### Finding the pressure that gives Hf2GeSnO8 (Cmm2) its target band gap

This memo tracks a search: for Hf2GeSnO8 (Cmm2), what pressure brings the band gap to 2.947 eV within 0.020 eV? Each run uses r2SCAN in VASP. Before these calculations, the structures were relaxed with a different method, PBE. The choice is restricted to the settings we can actually run, which are 0, 2, 4, 6 and 8 GPa.

At 0 GPa, the first result is 2.854 eV. The starting run used an end-of-range setting, and the result undershot. Only one side is left to try, so 2 GPa comes next, with a result of 2.944 eV. Done. At 2 GPa the result is 2.944 eV, close enough to 2.947 eV, and it took two runs.